**Finding the pressure that gives MgCdSn2O6 (R3) its wanted minimum direct gap**

The task: find the pressure that gives MgCdSn2O6 (R3) a minimum direct gap of 2.162 eV, within 0.020 eV. We use MS2 in GPAW. The crystal structures come from an earlier relaxation with PBE. Only the settings 0, 4, 8 and 16 GPa are available for a run, and the search stays within them.

Starting at 0 GPa, we find 1.922 eV.

The search starts at the end of the available range, but the value there is too low. As a result, every remaining candidate lies on one side, and 8 GPa comes next. It yields 2.172 eV.

With 2.172 eV at 8 GPa, the result lies close enough to 2.162 eV, and the search ends after two runs.

Between the runs, the value would equal 2.162 eV exactly at about 7.68 GPa.